I searched for the share of Sr replaced by Pb at which the lattice parameter c of Sr3MgNb2O9 (P-3m1) comes to 6.9294 Å, with a tolerance of 0.0008 Å, running r2SCAN+rVV10 in the unnamed plane-wave code. My runs are limited to 0, 33.3, 66.7 and 100 %, with nothing in between.

My first run was at 66.7 %, which gives 6.9663 Å. The value is above the target, and with a single point I can't tell the direction, so I tried 100 % next, which gives 6.9666 Å. That step went the wrong way, so I tried 33.3 %, on the other side. It gives 6.9319 Å. That moves toward the target but falls short, so I pushed on to 0 %. The result is 6.9278 Å. Between the neighbouring settings 0 % and 33.3 %, the result crosses 6.9294 Å, yet both miss the tolerance. The best I have is 0 %, at 6.9278 Å. If you draw a straight line between the two, it reaches 6.9294 Å at about 13 %.